## Search for a target band gap among crystals that contain phosphorus

Calculations with AM05 in Quantum ESPRESSO, made for one candidate at a time, are used to identify which of 10 crystals that contain phosphorus has a band gap of 1.00 eV, within 0.06 eV. The geometries come from an earlier relaxation with PBE.

For all candidates, the mean atomic mass is known already, as listed here.

```
candidate    structure  mean atomic mass (u)
In2AsP           P-4m2                  83.9
Zr2NiP          P2_1/m                  68.0
GaInSbP           Pmm2                  84.3
Al2GaAs2P           Cm                  50.8
La2Be3AsP3       P-6m2                  52.5
Al3InAs2P2        Fmm2                  50.9
Al4As3P             Cm                  45.5
AlInAsP     I2_12_12_1                  61.9
GaInAsP     I2_12_12_1                  72.6
Al8GaInP10          Pm                  35.5
```

Guided by earlier results for crystals that contain phosphorus, in which a higher mean atomic mass mostly came with a smaller band gap, the search picks its candidates accordingly.

1. The search starts with GaInSbP, whose band gap is found to be 0.00 eV.
2. This is too low, so a crystal with a lower mean atomic mass comes next: AlInAsP, whose mean atomic mass is 61.9 u. It gives 1.01 eV.

In total two runs were needed to find the crystal that was looked for.